The share of K replaced by Cs at which KCl (CsCl type) has a lattice parameter a of 3.845 Å (tolerance 0.020 Å) is determined from a series of LDA calculations with SIESTA 5.4.2. Calculations are available only at 0, 33.3, 50, 83.3 and 100 %.

Run 1: 33.3 %, result 3.789 Å. Too low, and with a single point the direction is undetermined. A second run at 50 % yields 3.850 Å. This meets the target within the tolerance. No further runs were made. An interpolated estimate of the setting for exactly 3.845 Å is 48.6 %.